### Adjusting the biaxial strain in the (0001) plane to set the band gap of Al6AsP5 (P3m1)

The aim here is to find the biaxial strain in the (0001) plane at which Al6AsP5 (P3m1) has a band gap of 1.047 eV, to within 0.010 eV, using PBEsol in GPAW. The calculations are limited to a fixed set of settings, namely -1, 0, +1 and +2 %.

The first run, at 0 %, gives 1.159 eV.

This is too high, and a single run does not show which way to go, so a second run follows at −1 %. It gives 1.050 eV.

This meets the tolerance, and the search ends here, having taken two runs in total.